We have 11 crystals that contain silicon. We want one whose density is 4.44 g/cm³, give or take 0.10 g/cm³. Candidates are calculated one by one with PBEsol in VASP 6.6.1. The known values of mean atomic mass for the candidates are as follows.

| candidate | structure | mean atomic mass (u) |
|---|---|---|
| ZnSiSbAs | R3m | 72.54 |
| MgSiAs2 | R-3m | 50.56 |
| BaCdSi2 | Amm2 | 76.48 |
| La2InSi2Pb | Imm2 | 109.33 |
| SiSn | P6_3/mmc | 73.40 |
| Be2SiSnAs4 | I-4 | 58.06 |
| Si3P4 | P6_3/m | 29.74 |
| Si3SnSe8 | P-4 | 69.56 |
| InSi | I-4m2 | 71.45 |
| LaRuSi | P6_3/mmc | 89.36 |
| HfTiRu4Si4 | P4/mmm | 74.30 |

For crystals that contain silicon, earlier results link mean atomic mass and density. Where the mean atomic mass is higher, the density is mostly higher too. That steers the search.

We begin with HfTiRu4Si4. It gives 8.23 g/cm³. Too high. The next candidate should have a lower mean atomic mass. We take Si3P4 (29.74 u), which gives 2.32 g/cm³. Drawing a straight line through the last two results suggests a mean atomic mass of about 45.72 u. Next is MgSiAs2, which comes nearest with 50.56 u. It returns 4.50 g/cm³. So this crystal is the one sought. We stop here.